### Exercise: searching crystals of space group C2 for a wanted density

Which crystal has a density of 5.14 g/cm³, within 0.10 g/cm³? There are 16 crystals of space group C2 to choose from. We calculate the density for one at a time, with MACE-MPA-0 in MACE 0.3.16.

For every candidate we already know the mean atomic mass. The table gives it.

```
candidate,mean atomic mass (u)
MgZn2O3,33.8
LaB3O6,26.7
Ga2Ag2Se3S,78.0
MgCu2GeSe2S2,55.8
CuAuSi4Sn4,84.8
Mg3ZnSi4O12,22.1
GeC2O6,21.4
CsVAs2Te7,111.5
SrCaAg4O4,62.3
YSc2AlGaInN6,39.5
AuSbP2O7,44.8
La2TaNbO8,56.6
LaY3Ta2Nb2O16,50.4
CaZrTa2O8,51.8
B3BiO6,33.7
Zn2GeO3,41.9
```

What do earlier results tell us? For crystals of space group C2, the density is mostly higher when the mean atomic mass is higher. We pick candidates with this in mind. We start with MgCu2GeSe2S2. The result is 4.31 g/cm³. This is too low. So we pick a crystal with a higher mean atomic mass: Ga2Ag2Se3S, with 78.0 u. It gives 5.20 g/cm³. This crystal meets the target of 5.14 g/cm³. We stop after two runs.